The minimum direct gap of Al3GaO6 (R3) depends on the shear strain between [1-100] and [11-20]. Target: 6.40 eV, tolerance 0.01 eV. Each run is an HSE06 calculation in the unnamed code. Structures were not relaxed in these runs. They had been relaxed earlier with PBE. The run grid is fixed at 0, +2.25, +4.5 and +6.75 %. Points between these settings cannot be run.

Start at 0 %. Result: 6.45 eV.

Run one was made at an extreme setting and came out too high. That leaves settings on one side only. +2.25 % is next, with a result of 6.40 eV. That meets the target of 6.40 eV within the tolerance. No further runs are needed.